Reaching a target volume per atom for LuOs3B2 (P6/mmm) by varying the biaxial strain in the (10-10) plane

The aim here is to find the biaxial strain in the (10-10) plane at which LuOs3B2 (P6/mmm) has a volume per atom of 13.11 Å³, to within 0.02 Å³, using r2SCAN in the unnamed plane-wave code. Runs are only possible at the following settings: -1.6, -0.8, 0, +0.8 and +1.6 %.

The first run, at -1.6 %, gives 12.88 Å³.

It is well established that stretching a crystal usually gives it more volume. With the current value too low, the sensible next choice is 0 %, and it yields 13.10 Å³.

This meets the tolerance, and the search ends here, having taken two runs in total.